Searching over the biaxial strain in the (0001) plane for a wanted density of Al3InAs4 (R3m)

For Al3InAs4 (R3m), we want to find the biaxial strain in the (0001) plane at which the density comes to 4.056 g/cm³, within 0.009 g/cm³. We answer this with calculations using SevenNet-l3i5 in SevenNet. Only the following settings are open to us for calculations: -1.6, -0.8, 0, +0.8 and +1.6 %. Any answer must come from one of these.

To start, we run the calculation at 0 %. It gives 4.094 g/cm³.

At this point the result is too high. Here a basic fact helps us: stretching a crystal usually lowers its density. Following it, we choose +1.6 % for the next run and obtain 4.008 g/cm³.

If we draw a straight line through the last two results, it meets the target at roughly +0.71 %. We take the closest available setting, +0.8 %, and get 4.051 g/cm³.

Because this is within the tolerance, the search is finished after three runs.